TiWO4 (Cmmm): finding the strain along [010] under uniaxial stress that gives a chosen volume per atom

This search looks for the strain along [010] under uniaxial stress that brings the volume per atom of TiWO4 (Cmmm) to 11.02 Å³, with a tolerance of 0.01 Å³, using PET-MAD-S 1.6 calculations run in UPET 0.3.1. The calculations are restricted to the following settings: 0, +1, +2 and +3 %.

We begin at 0 %, which yields 10.78 Å³.

Because stretching a crystal usually gives it more volume, a result that is too low tells us which side of the range to try next. We therefore choose +2 % and obtain 10.93 Å³.

Drawing a straight line through the two most recent points gives roughly +3.2 % for the target. The closest setting we can use is +3 %, and it yields 11.01 Å³.

The result is close enough to the target of 11.02 Å³, and the search stops after three runs.